Which share of Te replaced by Se gives HgTe (zinc blende) the wanted lattice parameter a

I looked for the share of Te replaced by Se that gives HgTe (zinc blende) a lattice parameter a of 6.4321 Å, allowing 0.0200 Å either way. The calculations use PET-OMat-S in UPET. The available runs cover 0, 25, 50, 75 and 100 % and nothing in between.

The run at 25 % comes out at 6.5652 Å.

Since the result is too high and one point gives no direction, I add a run at 75 %. It gives 6.3704 Å.

A straight line through the last two runs reaches the target at about 59 %. The nearest setting available is 50 %, which gives 6.4701 Å.

The search ends without a match. The target, 6.4321 Å, falls between the results for the neighbouring settings 50 % and 75 %, and neither of them is close enough. I list 50 % as the nearest, with 6.4701 Å. Interpolating linearly between the two, I would expect the target at about 60 %.

All runs described above are listed below in the order I made them.

```
share replaced (%),a (Å)
25,6.5652
75,6.3704
50,6.4701
```